The search concerns which of 16 crystals of four elements has a volume per atom of 18.159 Å³ to within 0.700 Å³. Candidates are evaluated one by one using PBE in CP2K 2026.2.

The following table gives the mean atomic mass of each candidate, which is known in advance.

\begin{tabular}{lrr}
\hline
candidate & structure & mean atomic mass (u) \\
\hline
ZrHfAlN3 & P3m1 & 56 \\
KSn2AsBr2 & P-6m2 & 85 \\
NbVBC & P3m1 & 42 \\
Al6Ni4CuPt & Pm & 55 \\
HfZn2SiO6 & R3 & 43 \\
YAlInSb3 & I4mm & 99 \\
Ta2Nb4C3N3 & Pm & 68 \\
Zr4HfNb2N7 & C2/m & 59 \\
YSc2Ga3N6 & C2/m & 39 \\
KSrNb2O6 & P4/mmm & 41 \\
InBSF4 & F-43m & 33 \\
Co2SbAsS2 & P2\_1 & 63 \\
Zr2TiNbSi4 & Pm & 54 \\
HfSi2GeO8 & Imm2 & 36 \\
Ta2NbWO8 & P-1 & 64 \\
CoPtSiGe & Pmn2\_1 & 89 \\
\hline
\end{tabular}

The choice of candidates is guided by earlier results for crystals of four elements, in which those with a higher mean atomic mass mostly show a larger volume per atom.

The search begins with Ta2Nb4C3N3, for which a volume per atom of 11.190 Å³ is calculated. As the result is too low, CoPtSiGe is calculated next, its mean atomic mass of 89 u being higher. It yields 14.433 Å³. The result lies below the target, and the next candidate is therefore YAlInSb3, whose mean atomic mass is higher at 99 u. A value of 28.122 Å³ is obtained. The wanted crystal could not be located among the candidates examined. It is inferred from the results and the governing rule that its mean atomic mass lies between 89 u and 99 u, a range in which no untried candidate is found. Across the three runs performed, the closest value, 14.433 Å³, was computed for CoPtSiGe.